In this example we ask which of 14 films that contain selenium has an ionisation energy of 5.0 eV, within 0.1 eV. The ionisation energy is calculated for one candidate at a time, using PBE in GPAW. The following table gives the mean nearest-neighbour distance for every candidate. These values were obtained in earlier calculations.

```
candidate,crystal structure,film,mean nearest-neighbour distance (Å)
Pb5Se4S(100),Immm,8.7 Å,2.85
InAgSe2(110),I-42d,8.8 Å,2.59
BaAg2SnSe4(010),I222,7.7 Å,2.64
CdSe(110),zinc blende,8.8 Å,2.62
Zn4TeSeS2(010),Cm,10.1 Å,2.38
Ga2SeS2(100),Imm2,3.7 Å,2.26
ZnCd2SeS2(11-20),P3m1,8.3 Å,2.44
LiCrSeS(11-20),R3m,7.2 Å,2.37
HgSe(10-10),P3_221,12.4 Å,2.50
Y2Se2S(11-20),P-6m2,4.4 Å,2.68
Pb5Se2S3(010),Immm,12.2 Å,2.80
BiSbSe3(100),Pnma,17.4 Å,2.72
MgZnSe2(10-10),P6_3mc,10.8 Å,2.46
SiSe2(110),I-42d,10.0 Å,2.25
```

It helps to know a trend seen in earlier results for films that contain selenium: a larger mean nearest-neighbour distance usually comes with a lower ionisation energy. We rely on this trend when picking candidates.

The first candidate is Ga2SeS2(100), with a calculated ionisation energy of 6.1 eV.

The result exceeds the target. Following the rule of thumb, we move to a larger mean nearest-neighbour distance and calculate BaAg2SnSe4(010), whose mean nearest-neighbour distance is 2.64 Å. The result is 5.6 eV.

The result lies above the target. We therefore turn to Pb5Se4S(100), which has a larger mean nearest-neighbour distance of 2.85 Å, and obtain 4.8 eV.

Assuming a straight line through the two most recent points, the target should correspond to a mean nearest-neighbour distance of about 2.80 Å. We therefore calculate Pb5Se2S3(010), whose mean nearest-neighbour distance of 2.80 Å is closest, and obtain 4.5 eV.

This is a step in the wrong direction, although the rule of thumb suggested otherwise. The mean nearest-neighbour distance is clearly not all that counts, as the case of Pb5Se2S3(010) shows. Since the value is too low, the next candidate should have a smaller mean nearest-neighbour distance. We take Y2Se2S(11-20) (2.68 Å) and find 4.9 eV.

This crystal meets the target within the tolerance, which concludes the search.